**Tuning the density of SiO2 (rutile) by biaxial strain in the (001) plane**

At what biaxial strain in the (001) plane does SiO2 (rutile) attain a density of 4.37 g/cm³, to within 0.01 g/cm³? Calculations with BKS in LAMMPS 22 Jul 2025 are used to answer this. Within this study, a crystal can be evaluated at 0, +0.8, +1.6 and +2.4 % only.

A first calculation is made at +0.8 % and returns 4.31 g/cm³.

So far the value is too low. It is known that stretching a crystal usually lowers its density. The search therefore moves to 0 %, and the result is 4.36 g/cm³.

The result lies within the tolerance, so the search is concluded.